This memo covers a search through 12 crystals that contain titanium for a volume per atom of 10.8 Å³, with a tolerance of 0.2 Å³. I run r2SCAN calculations in the unnamed plane-wave code on one candidate at a time. The mean atomic mass of each candidate is known in advance, as listed here.

\begin{tabular}{lrr}
\hline
candidate & structure & mean atomic mass (u) \\
\hline
Ti3NbO8 & Cmmm & 30.37 \\
Hf2Ti2C3N & R-3m & 62.84 \\
Ti3NbSi4 & Pmm2 & 43.61 \\
Ti3CrN4 & Pm-3m & 31.45 \\
Sc2TiN3 & P-3m1 & 29.97 \\
TiN & P6\_3/mmc & 30.94 \\
Ti3SnO8 & Immm & 32.53 \\
TiO2 & rutile & 26.62 \\
TiTaW2Si4 & Pmm2 & 88.60 \\
TiSn3O8 & Immm & 44.33 \\
ZrTiC2 & R-3m & 40.78 \\
TiSi2 & Cmcm & 34.68 \\
\hline
\end{tabular}

I picked the candidate using earlier results for crystals that contain titanium, where the volume per atom is mostly larger when the mean atomic mass is higher.

The first candidate is TiSi2, with a volume per atom of 14.2 Å³. Since the result is above the target, I picked a crystal with a lower mean atomic mass: TiO2, at 26.62 u. It gives 10.4 Å³. A linear estimate from the last two results points to a mean atomic mass near 27.47 u. The closest remaining crystal is Sc2TiN3, at 29.97 u, which gives 10.6 Å³. This is the crystal I was looking for, so the search ends here.